Search over the strain along [010] under uniaxial stress for AlIn3N4 (Pm), target volume per atom 14.096 Å³, tolerance 0.010 Å³. Method PET-MAD-S 1.6, program UPET. The calculations can be done at -2.25, -1.5, -0.75 and 0 % and at no other settings.

The first calculation, at 0 %, yields 14.123 Å³. The value is too high. Stretching a crystal usually gives it more volume, so the search moves to -1.5 %, which gives 14.027 Å³.

A linear estimate gives about -0.42 %. Run at -0.75 %, nearest possible: 14.075 Å³. Search ended without a match. The results for -0.75 % and 0 %, which are neighbouring settings, lie on either side of 14.096 Å³, both outside tolerance. -0.75 % is closest at 14.075 Å³. Interpolated setting for the target: about -0.42 %.